The aim was to find the biaxial strain in the (001) plane at which the minimum direct gap of Ba2HfTiO6 (Fm-3m) reached 3.687 eV within 0.010 eV. This was determined from HSE06 calculations in VASP. Structural relaxation had been carried out beforehand with PBE, and those structures were used without change. The grid of settings comprised -1.2, 0, +1.2 and +2.4 % only.

The first run, at +1.2 %, gave 3.780 eV. Since the value was above the target and one run gave no indication of direction, a second calculation was performed at +2.4 %, yielding 3.680 eV.

This was within the tolerance, and the search ended. An interpolation of the results indicated that exactly 3.687 eV would be obtained at roughly +2.32 %.